Target: a density of 2.72 g/cm³, within 0.04 g/cm³, for KHF2 (I4/mcm). Setting varied: pressure. Method: PBEsol in SIESTA. Only the settings 0, 4, 8 and 16 GPa can be computed.

A first calculation at 0 GPa returns 2.45 g/cm³. It is known that pressure raises the density. The value so far is too low, so the search continues with 8 GPa, which yields 2.90 g/cm³.

A straight line through the two latest results meets the target near 4.8 GPa, so the next run uses 4 GPa and gives 2.71 g/cm³. The value falls within the tolerance, and no further runs are needed.

The table gives every run from this text, in order of execution.

```
pressure (GPa)  density (g/cm³)
0                          2.45
8                          2.90
4                          2.71
```